We look among 10 sheets that contain selenium for one whose electron affinity equals 4.8 eV to within 0.1 eV. Each candidate in turn receives a PBEsol+D3 calculation in SIESTA. Earlier calculations give the band gap of each candidate, as the following table lists.

| candidate | form | band gap (eV) |
|---|---|---|
| In4Se3S | 2 layers | 1.2 |
| Sb2Se3 | 2 layers | 0.7 |
| GaSe | single layer | 2.2 |
| Al2SeS | 2 layers | 1.6 |
| SnSe2 | 2 layers | 0.6 |
| Bi2Se3 | single layer | 1.0 |
| In3Se2S | single layer | 1.9 |
| InSe | 3 layers | 0.8 |
| ZnBi2Se4 | 2 layers | 0.5 |
| AlGa5Te5Se | single layer | 1.5 |

The choice of the next candidate follows a trend seen in earlier results for sheets that contain selenium: a larger band gap mostly comes with a smaller electron affinity.

For AlGa5Te5Se, our first candidate, the calculation yields 3.5 eV. The value lies below the target. We therefore choose ZnBi2Se4, with a smaller band gap of 0.5 eV, and obtain 4.8 eV. This crystal matches the target 4.8 eV and ends the search after two runs.